Finding a target effective hole mass among crystals of space group R-3m

Among 9 crystals of space group R-3m, we seek one whose effective hole mass is 0.25 mₑ, to within 0.06 mₑ. Runs in VASP with r2SCAN give the effective hole mass candidate by candidate.

Earlier calculations supply the minimum direct gaps listed here for all candidates.

```
candidate,minimum direct gap (eV)
LiBiO2,1.861
CsICl2,2.807
RbBiF4,5.220
Tl2CdSe2O6,3.498
ScInS2,1.550
YCuS2,2.601
KLuS2,3.577
CsBiF4,5.184
Y2ScGaN4,1.819
```

For crystals of space group R-3m, earlier results link a larger minimum direct gap to a larger effective hole mass in most cases. The search uses this to pick candidates. The candidate CsBiF4 goes first and gives 1.91 mₑ. Since the value is too high, we choose YCuS2, whose minimum direct gap is smaller at 2.601 eV. Its result is 0.63 mₑ. The last two results, joined by a straight line, call for a minimum direct gap near 1.834 eV. Among the candidates left, Y2ScGaN4 at 1.819 eV comes nearest and gives 0.59 mₑ. The result exceeds the target. We move to a smaller minimum direct gap and pick ScInS2 (1.550 eV), which gives 0.29 mₑ. This crystal meets the target of 0.25 mₑ. The search ends after four runs.